The aim is to find the strain along [0001] under uniaxial stress that brings the density of Al2CoPt (P3m1) to 8.874 g/cm³, with a tolerance of 0.004 g/cm³. Runs were done with CHGNet 0.3.0 in the chgnet package. It should be kept in mind that calculations are possible at 0, +1, +2 and +3 % and at no other settings.

The first run, at 0 %, gives 8.932 g/cm³. The value so far is too high. Since stretching a crystal usually lowers its density, the next run uses +1 %, which gives 8.911 g/cm³. The linear estimate based on the last two points is about +2.8 %. Since +3 % is the nearest setting that can be used, it was run next and yields 8.844 g/cm³. A straight line through the last two runs reaches the target at about +2.1 %. The nearest available setting is +2 %, which gives 8.874 g/cm³. The result is close enough to the target of 8.874 g/cm³, and four runs were needed in total.